# A search over strain along [100] under uniaxial stress for a chosen band gap of TiGeO4 (Pmmm)

To find the strain along [100] under uniaxial stress at which TiGeO4 (Pmmm) had a band gap of 1.208 eV, within 0.010 eV, a series of PBE calculations was run in Quantum ESPRESSO 7.5. Runs were possible at -2, -1, 0, +1 and +2 % and at no intermediate or further settings.

The first run, at 0 %, gave 1.337 eV. The value lay above the target, but one run did not indicate the direction of change. A second run at -2 % gave 1.463 eV.

A straight line through the last two runs reached the target at about +2.0 %. The nearest available setting was +2 %, which gave 1.210 eV. That value was close enough to 1.208 eV, and no further runs were made. In total the search took three runs.